Control of lattice parameter a in Ta2C (CdI2 type) by pressure

The aim is to find the pressure at which Ta2C (CdI2 type) has a lattice parameter a of 3.0417 Å, within 0.0020 Å. The lattice parameter a is calculated with LDA in ABINIT. Calculations are available only at 0, 3, 6 and 9 GPa.

The first run, at 6 GPa, gives 3.0504 Å. The value so far is too high. Since pressure usually shortens the lattice parameters, the next setting is 9 GPa, which gives 3.0406 Å. This run is within the tolerance, and the search concludes after two runs.